## Locating the biaxial strain in the (010) plane at which Al2GaInO6 (Cm) attains a target volume per atom

At which biaxial strain in the (010) plane does the volume per atom of Al2GaInO6 (Cm) come to 10.584 Å³, within 0.020 Å³? This question is addressed by r2SCAN calculations performed with the unnamed plane-wave code. Runs are available exclusively at -3, -2, -1 and 0 %, and no intermediate settings were examined.

Starting at 0 %, we obtain 10.879 Å³. The present value is too high. Because stretching a crystal usually gives it more volume, the appropriate next setting is -1 %, and this yields 10.729 Å³. A linear estimate from the two latest runs gives approximately -2.0 %. Running at the nearest available setting, -2 %, yields 10.584 Å³. This value meets the target within the tolerance, and no further calculations are required.